For Pd (fcc), the question is which biaxial strain in the plane normal to [001] yields a volume per atom of 15.50 Å³ within 0.01 Å³. Calculations with PBE, carried out in the unnamed plane-wave code, provide the answer. Calculations are available only at the following settings: -2.5, -0.5, 0, +1, +1.5, +2 and +2.5 %.

A first calculation at +2.5 % gives a value of 15.53 Å³.
The current value is too high, and the physics offers a clear guide here: stretching a crystal usually gives it more volume. Following this, the search turns to +2 %, where the value is 15.50 Å³.
With the result now inside the tolerance, the search ends. It required two runs in all.